Among 14 films with (001) faces, one with a work function of 5.57 eV, within 0.10 eV, is to be found. Candidates are calculated one at a time with PBEsol in GPAW.

Values of mean nearest-neighbour distance from earlier calculations are given for each candidate in the table below.

| candidate | crystal structure | film | mean nearest-neighbour distance (Å) |
|---|---|---|---|
| CoPdGe2(001) | P2_1 | 4.9 Å | 2.393 |
| CoPt(001) | Pmma | 9.1 Å | 2.559 |
| Ta2NbSi6(001) | C222 | 6.6 Å | 2.595 |
| PdPtTe4(001) | P2_1/c | 10.0 Å | 2.677 |
| Ba2Ca3Si5(001) | – | 10 Å, Ba at the surface | 2.736 |
| In4Sn(001) | – | 13 Å, Sn at the surface | 2.962 |
| Ta3Si4Ge2(001) | – | 13 Å, Si at the surface | 2.564 |
| V3Si4As2(001) | C222 | 12.9 Å | 2.433 |
| Ga4Ni3(001) | C2/m | 4.6 Å | 2.381 |
| MnS2(001) | Fd-3m | 9.3 Å | 2.247 |
| Ta(001) | bcc | 4.9 Å | 2.726 |
| Li2AgSn2(001) | – | 10 Å, Li at the surface | 2.725 |
| YS(001) | rock salt | 5.5 Å | 2.727 |
| RuAs(001) | Pnma | 12.7 Å | 2.446 |

Among films with (001) faces, a larger mean nearest-neighbour distance has mostly gone with a smaller work function in earlier results. The choice is guided by this.

First candidate: Ta3Si4Ge2(001). Result: 4.27 eV.

Since the last value falls short of the target, a candidate with a smaller mean nearest-neighbour distance is chosen. MnS2(001) (2.247 Å) gives 5.51 eV.

With this, a crystal matching the target of 5.57 eV is identified. The search ends here.